Using r2SCAN+D4 in VASP, I calculated the volume per atom for one candidate at a time, to find which of 14 crystals that contain magnesium reaches 18.752 Å³ within 0.800 Å³.

For all candidates the mean atomic mass was already available, as follows:

```
candidate      structure  mean atomic mass (u)
MgCl2               R-3m                 31.74
CaMg2As2           P-3m1                 47.71
MgZnSi      half-Heusler                 39.26
MgF2           CdI2 type                 20.77
MgZn3S4             P3m1                 43.59
MgZnO2              P3m1                 30.42
NaMgSb            P4/nmm                 56.35
MgAg                R-3m                 66.09
MgCdTe2            P-4m2                 97.98
KMgSb             P4/nmm                 61.72
Mg2Cd2TeS3          Pmmm                 62.15
MgHgSe2             P3m1                 95.71
BaMg3O4            Pm-3m                 34.28
Mg2GaAgSe4        Pmn2_1                 67.76
```

In earlier results for crystals that contain magnesium, the mean atomic masses and volumes per atom mostly rise together, a higher mean atomic mass going with a larger volume per atom. I used this when choosing among the candidates.

Starting with MgHgSe2, I obtained a volume per atom of 27.615 Å³. As the value was too high, I moved to MgAg, whose mean atomic mass of 66.09 u is lower. It gave 18.269 Å³. The search can stop here, as this crystal matches the target value, 18.752 Å³.